The search covers 13 crystals that contain nickel, with the goal of a maximum zone-centre phonon frequency without LO shift of 250.3 cm⁻¹ to within 10.0 cm⁻¹. Candidates are calculated one by one with SevenNet-l3i5 as implemented in SevenNet. Before the search, the mean atomic mass of all candidates is known. The values are given below.

```
candidate	structure	mean atomic mass (u)
MnAl4NiRu2	Cmmm	52.96
Mn2Ni4HgGe	R-3m	77.23
VCoNiSi6	I4mm	37.45
Co2NiRuSi8	P2/m	41.86
CoNiMo2	Pmmm	77.38
NiPdSi2	Pmn2_1	55.32
Co2NiRuSi8	P4/mmm	41.86
Hf2CoNi3Si4	C222	70.43
MnFeNi9Pt	P4mm	69.51
MnFe2Co8Ni	Cmm2	58.07
NiSnO3	R3c	45.08
Mn3Ni3Ge2	R-3m	60.77
MgZnNi	Imma	49.46
```

Earlier results for crystals that contain nickel indicate that the mean atomic mass and the maximum zone-centre phonon frequency without LO shift mostly move in opposite directions. Candidates with a higher mean atomic mass are therefore expected to have a lower maximum zone-centre phonon frequency without LO shift.

The first calculation is made for VCoNiSi6 and yields 435.7 cm⁻¹.

The result lies above the target, so the search turns to Mn3Ni3Ge2, whose mean atomic mass of 60.77 u is higher. Its calculated value is 274.7 cm⁻¹.

Since the result is above the target, a crystal with a higher mean atomic mass is chosen next. This is MnFeNi9Pt, whose mean atomic mass is 69.51 u, and its result is 290.8 cm⁻¹.

The calculation for MnFeNi9Pt does not follow the expected trend and takes the result further from the target. This indicates that more than the mean atomic mass is involved, and the search carries on. Because the last result is too high, the search moves to a crystal with a higher mean atomic mass, namely Mn2Ni4HgGe (77.23 u). The result is 242.0 cm⁻¹.

This is close enough to the target of 250.3 cm⁻¹, and the search among the crystals ends here.